Screening of crystals of space group Immm for a given formation energy

The question is which of 10 crystals of space group Immm has a formation energy of -2.826 eV/atom, within 0.100 eV/atom. The formation energy is calculated for one candidate at a time with PBE in CP2K.

For each candidate, the volume per atom has already been calculated. The values are as follows.

```
candidate  volume per atom (Å³)
Cd7Se5S2                 23.163
Ti3SiO8                   9.990
CoPt2Si6                 15.077
Y2Sc3N5                  12.873
Hf2TiO6                  10.299
TaNbSi2                  15.849
SnBi2S3                  25.852
Ti2NbWO8                 11.176
SnBi2Se3                 28.804
Hf2NbWO8                 12.132
```

In earlier results for crystals of space group Immm, the formation energies and volumes per atom mostly rise together: a larger volume per atom goes with a higher formation energy. The search draws on this. The search starts with SnBi2Se3, for which the calculation gives -0.247 eV/atom. Because the result lies above the target, the choice falls on a crystal with a smaller volume per atom, namely CoPt2Si6 (15.077 Å³). The calculated value is -0.415 eV/atom. The result lies above the target. Moving to a smaller volume per atom, the next candidate is Ti3SiO8 (9.990 Å³), which gives -2.845 eV/atom. The crystal thus meets the target of -2.826 eV/atom, and the search concludes.